Aim: find which of 9 films with (100) faces reaches an ionisation energy of 6.14 eV, give or take 0.10 eV. Method r2SCAN, program unnamed, one crystal at a time.

For each candidate the mean nearest-neighbour distance is already known from earlier calculations, as follows.

```
candidate,crystal structure,film,mean nearest-neighbour distance (Å)
Y2ScInN4(100),I-4m2,4.8 Å,2.222
YSc2InN4(100),I-4m2,4.6 Å,2.178
Na3BiO4(100),I-42m,7.9 Å,2.080
TiWO5(100),Pmn2_1,9.4 Å,1.777
BaZrO3(100),I4/mcm,11.9 Å,2.161
AlInBAs3(100),Imm2,7.6 Å,2.300
Cu2SiS3(100),Cmc2_1,10.8 Å,2.158
TaVO5(100),Pmn2_1,9.4 Å,1.753
Al4GaSb5(100),Imm2,6.5 Å,2.657
```

Among films with (100) faces, a larger mean nearest-neighbour distance has mostly gone with a lower ionisation energy in earlier results, so I let the mean nearest-neighbour distance guide my choice.

The first crystal I calculate is YSc2InN4(100), with an ionisation energy of 3.65 eV.

Too low, so next a crystal with a smaller mean nearest-neighbour distance: TiWO5(100), at 1.777 Å. It gives 6.84 eV.

Too high. I switch to a larger mean nearest-neighbour distance, choosing Na3BiO4(100) at 2.080 Å: 6.12 eV.

This is the crystal I was looking for, and the search ends after three runs.